The target is a density of 7.06 g/cm³ for HfSiC2 (R3m), with a tolerance of 0.02 g/cm³. Runs with rev-vdW-DF2 in CP2K are made at different values of the biaxial strain in the (0001) plane until it is met. Calculations are available only at -2, -1, 0, +1 and +2 %.

Starting at 0 %, the calculation returns 7.27 g/cm³. So far the value is too high. The relevant fact is that stretching a crystal usually lowers its density. Accordingly, +1 % is tried next. Its result is 7.17 g/cm³.

Fitting a straight line through the last two runs suggests about +2.1 %. At +2 %, the nearest available setting, the value is 7.06 g/cm³. This lies within the tolerance of the target, and the search ends.